Which strain along [0001] under uniaxial stress gives TaSi2C3 (P3m1) the wanted volume per atom

Calculations with PBEsol in VASP serve to determine the strain along [0001] under uniaxial stress at which TaSi2C3 (P3m1) reaches a volume per atom of 11.535 Å³, within 0.020 Å³. Calculations can be carried out only at the following settings: -1.5, 0, +1.5 and +3 %.

Starting at 0 %, the result is 11.576 Å³. Physically, stretching a crystal usually gives it more volume. The value so far being too high, the next run uses −1.5 % and produces 11.470 Å³. None of the available settings gives a result within the tolerance. The target of 11.535 Å³ falls between the results of the neighbouring settings −1.5 % and 0 %. 0 % is the closer of the two, with 11.576 Å³, and a straight line between both results meets the target at about −0.6 %.